### Thickness of a film with (10-10) faces needed for a given mean nearest-neighbour distance in AlAs (wurtzite)

The aim is to find the thickness of a film with (10-10) faces at which AlAs (wurtzite) has a mean nearest-neighbour distance of 2.4263 Å, within 0.0020 Å. Method: r2SCAN in GPAW. The search is limited to 3.5, 7, 10.5 and 14 Å, as runs at other settings are not possible.

A run at 3.5 Å yields 2.3873 Å. Starting at the extreme setting left a value that is too low. Every remaining setting lies on one side. The next run uses 7 Å and gives 2.3987 Å. The last step moved toward the target but fell short. A run further on, at 10.5 Å, gives 2.4160 Å. The last step went the right way but not far enough. At 14 Å, further on, the result is 2.4264 Å. This is within the tolerance of the target, so the search ends.